# Adjusting the lattice parameter a of CsSnBr3 (cubic perovskite) by share of Cs replaced by Rb

At which share of Cs replaced by Rb does CsSnBr3 (cubic perovskite) attain a lattice parameter a of 8.305 Å, within a tolerance of 0.002 Å? Calculations with PBE in Quantum ESPRESSO are used to answer this. Calculations are available only at the following settings: 0, 33.3, 66.7 and 100 %.

Starting at 100 %, the value obtained is 8.299 Å. At the extreme setting used first, the computed value is too low. The remaining settings lie on a single side, and 33.3 % is taken next. It gives 8.324 Å. With the target bracketed by 33.3 % and 100 %, the setting 66.7 % between them is chosen next. The result is 8.304 Å. This value agrees with the target of 8.305 Å within the tolerance, so no further run is required.